Among 14 crystals that contain fluorine, we seek one whose band gap on the k-point mesh equals 1.5 eV within 0.1 eV, evaluating the candidates one after another with PBE+U in VASP 6.6.1. A gap below 0.1 eV counts as zero. Values of the formation energy from earlier calculations are available for all candidates and appear in the table that follows.

```json
[
  {"candidate": "Ni3Bi4O6F6", "structure": "I-43m", "formation energy (eV/atom)": -2.00},
  {"candidate": "BaCrAgF6", "structure": "P-31c", "formation energy (eV/atom)": -3.06},
  {"candidate": "CaVOF4", "structure": "Fdd2", "formation energy (eV/atom)": -3.41},
  {"candidate": "CaMn2F8", "structure": "I422", "formation energy (eV/atom)": -3.13},
  {"candidate": "Li2ZrMnF8", "structure": "I-4", "formation energy (eV/atom)": -3.55},
  {"candidate": "K4CdFe3F12", "structure": "R-3m", "formation energy (eV/atom)": -2.74},
  {"candidate": "Mn3As4O6F6", "structure": "I-43m", "formation energy (eV/atom)": -2.22},
  {"candidate": "CaLi2VF8", "structure": "I-4", "formation energy (eV/atom)": -3.35},
  {"candidate": "Li2MnF5", "structure": "C2/c", "formation energy (eV/atom)": -3.02},
  {"candidate": "K2Ni2O3F2", "structure": "C2/m", "formation energy (eV/atom)": -1.67},
  {"candidate": "RbK2Mn2F7", "structure": "I4/mmm", "formation energy (eV/atom)": -3.02},
  {"candidate": "K2GaCoF7", "structure": "Imma", "formation energy (eV/atom)": -2.89},
  {"candidate": "Cs2NiCuF6", "structure": "P4/mmm", "formation energy (eV/atom)": -2.41},
  {"candidate": "Li3CrAg2F8", "structure": "R-3m", "formation energy (eV/atom)": -2.56}
]
```

For crystals that contain fluorine, earlier results indicate that the band gap on the k-point mesh is mostly smaller where the formation energy is higher, and the search made use of this.

The first candidate is CaLi2VF8, whose band gap on the k-point mesh comes out as 2.3 eV.

This is too high, so a crystal with a higher formation energy comes next: Li2MnF5, whose formation energy is -3.02 eV/atom. It gives 2.4 eV.

With Li2MnF5, the result moves away from the target despite the rule of thumb, so the formation energy is not the only factor. The search goes on. Since the result lies above the target, we turn to a crystal with a higher formation energy, namely Li3CrAg2F8 (-2.56 eV/atom), which yields 2.6 eV.

The result for Li3CrAg2F8 moved away from the target, against the rule of thumb, so the formation energy is not all that counts. The search continues. Since the result lies above the target, we turn to a crystal with a higher formation energy, namely Ni3Bi4O6F6 (-2.00 eV/atom), which yields 2.6 eV.

To bring the result down, we choose a crystal with a higher formation energy, K2Ni2O3F2 at -1.67 eV/atom, which gives 1.5 eV.

Its value matches the target of 1.5 eV within the tolerance, so this crystal is the one the search was looking for.